# Finding the strain along a shortest lattice vector under uniaxial stress that gives Sn2SeS3 (single layer) the band gap we want

To find the strain along a shortest lattice vector under uniaxial stress at which the band gap of Sn2SeS3 (single layer) comes to 0.950 eV (within 0.001 eV), I did a series of PBEsol calculations with VASP. Keep in mind that the calculations can only be done at 0, +1.5, +3 and +6 %.

The run at +6 % came first, with 0.969 eV. After the first result came back too high at an end of the range, the search could only go one way. +1.5 % was next in line and returned 0.948 eV. The results at +1.5 % and +6 % bracket the target, so +3 % came next. That gave 0.953 eV. Neither of the adjacent settings +1.5 % and +3 % gets within the tolerance, although 0.950 eV lies between what they give. The best of them is +1.5 %, with 0.948 eV. By linear interpolation the target would be reached at about +2.1 %, which is not one of the available settings.